### A search among crystals of 5 elements for a given shear modulus

Which of 11 crystals of 5 elements has a shear modulus of 21 GPa, within 1 GPa? The shear modulus is calculated for one candidate at a time, with Stillinger-Weber in LAMMPS.

The table below shows the volume per atom for each candidate. The values come from earlier calculations.

| candidate | structure | volume per atom (Å³) |
|---|---|---|
| Zn3CdTeSeS2 | Cm | 23.94 |
| Zn3Cd3TeSe3S2 | P31m | 25.10 |
| Zn8Cd2Te5Se4S | Pm | 26.17 |
| Zn6Cd2Te2SeS5 | Cmm2 | 23.65 |
| ZnCd7TeSe3S4 | Pm | 26.32 |
| CdHg3TeSeS2 | Amm2 | 27.81 |
| Zn2CdHgSeS3 | Pm | 22.96 |
| Cd3HgTeSe2S | Cm | 28.48 |
| Zn8Hg2Te4SeS5 | R3m | 24.32 |
| Zn3Cd5Te2Se2S4 | Cm | 25.72 |
| ZnCd3TeSe2S | Cm | 27.11 |

Earlier results for crystals of 5 elements show a trend. Those with a larger volume per atom mostly have a lower shear modulus. We use this to guide the choice. First, Zn8Hg2Te4SeS5 is calculated. The result is 29 GPa. The result is above the target. The next choice is CdHg3TeSeS2, with a larger volume per atom of 27.81 Å³. It gives 22 GPa. The result is close enough to the target of 21 GPa. This crystal is the answer, found after two runs.